Control of the pressure to set the density of TaVMoSi6 (P2)

The target is a density of 6.792 g/cm³ ± 0.010 g/cm³ for TaVMoSi6 (P2). The pressure is varied and each setting is evaluated with PBE in CP2K. Calculations are available only at the following settings: 0, 1.5, 3 and 6 GPa.

Starting at 0 GPa, the calculation returns 6.692 g/cm³. It is known that pressure raises the density. As the value so far is too low, the search moves to 1.5 GPa, which gives 6.745 g/cm³. A linear fit to the two most recent results places the target near 2.8 GPa. At 3 GPa, the nearest setting available, the result is 6.796 g/cm³. The target of 6.792 g/cm³ is thus reached within tolerance after three runs.

The runs, in chronological order, are summarized in the following table.

\begin{tabular}{lr}
\hline
pressure (GPa) & density (g/cm³) \\
\hline
0 & 6.692 \\
1.5 & 6.745 \\
3 & 6.796 \\
\hline
\end{tabular}